This search asks which pressure gives SnPbTeSe (P4/mmm) a volume per atom of 28.09 Å³, within 0.09 Å³. The calculations are done with LDA in GPAW. Runs can be done at 0, 1, 2, 3 and 4 GPa, but not at any setting in between or beyond.

At 0 GPa, the first result is 29.05 Å³.

The current result is too high. Given that pressure lowers the volume per atom, the setting 1 GPa is the sensible next step, and it yields 28.53 Å³.

A linear estimate from the last two runs points to about 1.8 GPa. We use 2 GPa, the nearest setting we can run, and obtain 28.05 Å³.

That is close enough to the target of 28.09 Å³, so the search ends after three runs.